The aim is to establish the biaxial strain in the (001) plane for which the minimum direct gap of Bi2SeO5 (Aem2) lies within 0.01 eV of 3.38 eV. To this end, runs at several settings were made with r2SCAN+rVV10 in the unnamed code. The crystal structures had previously been relaxed with PBE+D3(BJ), and these calculations were made on the relaxed structures. Only the settings -0.8, 0, +0.8 and +1.6 % are accessible to calculation.

At 0 %, the starting point, the result is 3.26 eV. The result lies below the target. To establish which way to move, a second run is made at +1.6 %, yielding 3.38 eV. This result agrees with the target of 3.38 eV within the tolerance, and the search ends after two runs.